Which of 10 crystals that contain hafnium has a shear modulus of 64.9 GPa, within 5.0 GPa? Calculations in UPET 0.3.1 with PET-OMat-S answer this, one candidate after another.

The following table lists the volume per atom of the candidates. Each value is taken from earlier calculations.

| candidate | volume per atom (Å³) |
|---|---|
| Hf6AlSn (Pm-3) | 21.2 |
| Hf2VC3 (I4/mmm) | 11.5 |
| Hf3Co3Si2Ge (P-6) | 14.7 |
| HfTiSi4 (Amm2) | 15.4 |
| ZrHf3Mn8 (P3m1) | 14.1 |
| ZrHfC2 (P4/mmm) | 12.8 |
| Hf4TeSe2S5 (Cm) | 25.1 |
| HfCuN2 (I4_1/amd) | 11.6 |
| Zr3Hf2C5 (R-3m) | 12.8 |
| Hf3IrSi4 (Pm) | 16.3 |

Earlier results for crystals that contain hafnium show a pattern. Those with a larger volume per atom mostly have a lower shear modulus. This guides our choice among them.

The first candidate is HfCuN2. Its shear modulus comes out at 76.8 GPa.

Since the result is too high, the next candidate has a larger volume per atom. It is Zr3Hf2C5, whose volume per atom is 12.8 Å³. The calculation gives 161.4 GPa.

The result for Zr3Hf2C5 is further from the target than before. This runs against the rule of thumb. Other factors besides the volume per atom play a part. The search continues. Since the result is too high, the next candidate has a larger volume per atom. It is Hf6AlSn, whose volume per atom is 21.2 Å³. The calculation gives 46.3 GPa.

The value lies below the target. So the next candidate should have a smaller volume per atom. We take Hf3IrSi4, whose volume per atom is 16.3 Å³. The result is 66.8 GPa.

This crystal meets the target within the tolerance. No further candidates are needed.